## Finding the share of Rb replaced by K that gives Rb2Pd3Te4 (Fddd) its wanted lattice parameter b

Calculations with PBE in VASP 6.6.1 tell us at which share of Rb replaced by K the lattice parameter b of Rb2Pd3Te4 (Fddd) equals 11.8361 Å within 0.0100 Å. Only the settings 0, 25, 50, 75 and 100 % are available for a run, and the search stays within them.

A first run at 0 % returns 11.9875 Å. The search starts at the end of the available range, but the value there is too high. As a result, every remaining candidate lies on one side, and 25 % comes next. It yields 11.9418 Å. From a straight line through the last two points, the target lies at about 83 %. The nearest setting, 75 %, gives 11.8314 Å. This meets the target of 11.8361 Å within the tolerance, after three runs in total.

The table below lists every run described above, in the order in which we make them.

| share replaced (%) | b (Å) |
|---|---|
| 0 | 11.9875 |
| 25 | 11.9418 |
| 75 | 11.8314 |